For HgCdTe2 (P3m1), we want to find the pressure at which the band gap comes to 0.45 eV, within 0.01 eV. We answer this with calculations using r2SCAN in GPAW. Before these calculations, the crystal structures had been relaxed with LDA. We cannot choose any setting we like here. The only ones we can run are 0, 1, 2 and 4 GPa.

The search starts at 0 GPa, where the result is 0.42 eV. A value that is too low at an extreme setting narrows the search a good deal: only the settings on one side are left. Following this, we move on to 1 GPa. The calculation gives 0.47 eV. The search stops here with no match. A straight line between the results for 0 GPa and 1 GPa reaches 0.45 eV at about 0.6 GPa, but those two neighbouring settings are the nearest we can use, and neither result is within the tolerance. The closer one is 1 GPa, at 0.47 eV.